At which pressure does the Fermi velocity of Cu (fcc) reach 10.98 ×10⁵ m/s, within 0.01 ×10⁵ m/s? Calculations with PBEsol in VASP 6.6.1 answer this. Only the settings 0, 3, 6, 9 and 12 GPa are available for calculation.

The search opens at 3 GPa with a result of 11.03 ×10⁵ m/s. We are above the target but cannot yet tell which way to move, so the next run uses 9 GPa and returns 11.13 ×10⁵ m/s. Drawing a straight line through the two latest points puts the target near 0.0 GPa. At 0 GPa, the nearest setting we can use, the value is 10.98 ×10⁵ m/s. This one is within the tolerance, and the search finishes.

Every run mentioned so far appears in the table below, listed in the order it took place.

| pressure (GPa) | mean Fermi velocity (×10⁵ m/s) |
|---|---|
| 3 | 11.03 |
| 9 | 11.13 |
| 0 | 10.98 |